Calculations with SevenNet-l3i5 in SevenNet were run for GaN (wurtzite) to find the thickness of a film with (10-10) faces giving a mean nearest-neighbour distance of 1.860 Å, within 0.003 Å. Only the settings 5.5, 8.3, 11 and 13.8 Å were accessible to the calculations.

The first run, at 11 Å, gave 1.914 Å. This came out too high, but one run alone did not show the direction, so a second run followed at 13.8 Å, giving 1.924 Å.

The last step went the wrong way, so the next run was made on the other side, at 8.3 Å. It gave 1.895 Å. Going further in the same direction, we ran the calculation at 5.5 Å and obtained 1.862 Å. That result was close enough to 1.860 Å, so the search stopped after four runs.